For NiS (NiAs type), the volume per atom is to be brought to 12.08 Å³, within 0.05 Å³, by choice of pressure. Each run is a calculation with r2SCAN in the unnamed code. The calculations are restricted to the settings 0, 5, 10 and 15 GPa.

A first calculation at 0 GPa returns 13.17 Å³. The value so far is too high. Since pressure lowers the volume per atom, the next run uses 5 GPa. It gives 12.75 Å³. A straight line through the last two runs reaches the target at about 13.0 GPa. The nearest available setting is 15 GPa, which gives 12.09 Å³. The deviation from the target 12.08 Å³ is within the tolerance. The search ends here.